We looked for the strain along [0001] under uniaxial stress at which the density of LaAgO2 (R-3m) comes to 6.162 g/cm³, allowing a tolerance of 0.004 g/cm³. Each run used PBEsol in VASP. Calculations are available only at the following settings: -2, -1, 0, +1 and +2 %.

The search begins at 0 %, which gives 6.120 g/cm³. The value so far is too low. Since stretching a crystal usually lowers its density, the next setting to try is -2 %, which gives 6.161 g/cm³. That meets the target within the tolerance, which ends the search after two runs.